A crystal with a wanted band gap among crystals that contain cadmium

Suppose a band gap of 1.50 eV is required, within 0.20 eV. Which of 14 crystals that contain cadmium provides it? We calculate candidates one at a time, using GPAW with PBE.

Earlier calculations give the following values of formation energy for the candidates.

```
candidate	formation energy (eV/atom)
Zn2CdSe3 (P3m1)	-0.6641
Cd4Te2SeS (P4/mmm)	-0.3311
MgZn5Cd2Te8 (P3m1)	-0.4971
Cd3CoSe4 (Amm2)	-0.4266
BaCd2Sb2 (P-3m1)	-0.5535
ZrCdB2O6 (R-3)	-2.4735
MnCdS2 (I-42d)	-0.6300
BaCd2SeC (P3m1)	-0.0667
Cd8Te6SeS (Pmm2)	-0.4940
HfCdO3 (R32)	-2.4333
Ca3CdF8 (Cmmm)	-3.4693
MgCdTe2 (Cm)	-0.6672
CdSb2 (Pna2_1)	-0.0265
Na6CdCl8 (Fm-3m)	-1.7186
```

Here we rely on earlier results for crystals that contain cadmium, in which a higher formation energy mostly goes together with a smaller band gap.

For Cd8Te6SeS, the first candidate, the result is 0.46 eV.

To bring the value up, the next candidate has a lower formation energy: MgCdTe2 (-0.6672 eV/atom). It returns 1.41 eV.

This is the crystal we were looking for, so the search ends.